How the pressure sets the lattice parameter a of ThB12 (Fm-3m)

The question is simple: for which pressure does the lattice parameter a of ThB12 (Fm-3m) come to 7.538 Å, within a margin of 0.006 Å? Calculations with SevenNet-l3i5 in SevenNet 0.13.0 supply the answer. Only certain settings are open to the calculations here, namely 0, 2.5, 5 and 10 GPa.

We begin at 10 GPa, which yields 7.486 Å.

So far the value is too low. Since pressure usually shortens the lattice parameters, the next setting to try is 5 GPa, which gives 7.540 Å. That lies within the tolerance, and no further runs are needed.